The task: among 10 films with (100) faces, find one with a work function of 4.549 eV, within 0.030 eV. Each candidate is calculated in turn with PBEsol in GPAW.

Below is the mean nearest-neighbour distance of each candidate, taken from earlier calculations.

| candidate | crystal structure | film | mean nearest-neighbour distance (Å) |
|---|---|---|---|
| NiRuGe2(100) | P2_1 | 4.7 Å | 2.4026 |
| Ni2Cu(100) | I4/mmm | 3.7 Å | 2.3507 |
| TiCu(100) | P4/nmm | 4.6 Å | 2.5452 |
| Mo2AsP(100) | Pmn2_1 | 8.2 Å | 2.4092 |
| La2Sb2PTe(100) | – | 9 Å, P at the surface | 2.8597 |
| NbReGe4(100) | C2/m | 8.3 Å | 2.6534 |
| Tl2SnPbTe4(100) | C2/m | 7.4 Å | 3.0388 |
| TaAlGa2(100) | I-4m2 | 7.6 Å | 2.6721 |
| Na2AlTlSi2(100) | – | 8 Å, Tl at the surface | 2.7253 |
| AlCuAg2(100) | I-4m2 | 3.8 Å | 2.6260 |

A rule from earlier results applies to films with (100) faces. Those with a larger mean nearest-neighbour distance mostly have a smaller work function. So the mean nearest-neighbour distance guides the choice.

For Na2AlTlSi2(100), the first candidate, the calculation gives 3.701 eV.

This falls short. A smaller mean nearest-neighbour distance should help, so Ni2Cu(100) is tried. Its mean nearest-neighbour distance is 2.3507 Å, its result 4.599 eV.

The linear estimate is a mean nearest-neighbour distance of about 2.3716 Å. Nearest among the rest is NiRuGe2(100), with 2.4026 Å. Its result is 4.546 eV.

It meets the tolerance. This crystal is the answer, found after three runs.